Runs with PBEsol in VASP 6.6.1 are made on 11 lead-doped crystals, one candidate at a time, to find one with a change in volume per atom of 3.512 % to within 0.200 %.

Values of distance to the site's neighbours already calculated for the candidates:

```
candidate   crystal structure                      defect  mean distance to neighbours (Å)
Sc2AlN3                Cmc2_1  Pb-doped, cell of 36 atoms                             2.27
InCuSe2                 I-42d  Pb-doped, cell of 32 atoms                             2.81
NiPtSiGe               Pmn2_1  Pb-doped, cell of 32 atoms                             2.80
Al2In3As4N                R3m  Pb-doped, cell of 30 atoms                             2.73
TaNb2VN4                 Pmm2  Pb-doped, cell of 32 atoms                             2.36
NbAlWC                 P6_3mc  Pb-doped, cell of 32 atoms                             2.97
K2Sb4S7                  C2/c  Pb-doped, cell of 26 atoms                             2.83
Ga4SnO8                  C2/m  Pb-doped, cell of 26 atoms                             2.14
ZrTiN2                 P4/mmm  Pb-doped, cell of 32 atoms                             2.42
KI                  rock salt  Pb-doped, cell of 32 atoms                             3.46
Li2AlAg                 F-43m  Pb-doped, cell of 32 atoms                             2.82
```

Earlier results for lead-doped crystals show that those with a larger distance to the site's neighbours mostly have a smaller change in volume per atom, which guides the choice here.

A first run on Pb-doped K2Sb4S7 returns a change in volume per atom of 0.245 %.

Below target, hence a candidate with a smaller distance to the site's neighbours: Pb-doped Ga4SnO8, with 2.14 Å, giving 4.180 %.

The last two results, joined by a straight line, point to a distance to the site's neighbours of about 2.26 Å. Running Pb-doped Sc2AlN3 (2.27 Å), the nearest remaining, gives 3.435 %.

That matches the target of 3.512 %. Search closed after three runs.